**Choosing from crystals of space group P312 by formation energy**

I looked for a crystal among 10 crystals of space group P312 with a formation energy of -1.15 eV/atom within 0.07 eV/atom, calculating one candidate at a time with r2SCAN in the unnamed plane-wave code. The mean nearest-neighbour distance for each candidate, from earlier calculations:

```
candidate  mean nearest-neighbour distance (Å)
SrMnSO6                                   1.79
Ta6C2N                                    2.17
SrMoTeO6                                  2.03
TiMoN2                                    2.14
NbAl10W                                   2.76
HfMoN2                                    2.22
BaBiAsO6                                  1.98
Al10WMo                                   2.74
ZrMoN2                                    2.22
KMnAgCl6                                  2.43
```

Earlier results for crystals of space group P312 show that those with a larger mean nearest-neighbour distance mostly have a higher formation energy. I used this to choose the candidates.

1. I started with BaBiAsO6. Its formation energy comes out as -1.68 eV/atom.
2. Below the target. HfMoN2 has a larger mean nearest-neighbour distance, 2.22 Å, and gives -1.03 eV/atom.
3. A linear estimate through the last two results puts the mean nearest-neighbour distance at about 2.18 Å. The nearest remaining crystal, Ta6C2N at 2.17 Å, gives -0.80 eV/atom.
4. Contrary to expectation from mean nearest-neighbour distance, the result for Ta6C2N lies further from the target. The search continues with another candidate. Since the value is too high, the next choice is SrMoTeO6, whose mean nearest-neighbour distance is smaller at 2.03 Å. The result is -2.01 eV/atom.
5. A straight line through the last two results puts the target at a mean nearest-neighbour distance of about 2.13 Å. Of those left, TiMoN2 comes nearest (2.14 Å), and it gives -1.12 eV/atom.

This is the crystal I was looking for, so the search ends here.